At which share of S replaced by Se does the density of Na2S (antifluorite) come to 2.103 g/cm³, within 0.040 g/cm³? We settle this by calculations with PET-OMAD-S in UPET. Calculations are available only at the following settings: 0, 25, 50, 75 and 100 %.

We begin at 75 % and obtain 2.484 g/cm³. The value is too high, and the direction to move is not yet known, so a second run follows at 25 %. It yields 2.097 g/cm³. This is within the tolerance, so the search ends here after two runs. For reference, an interpolation between the runs gives about 25.8 % for exactly 2.103 g/cm³.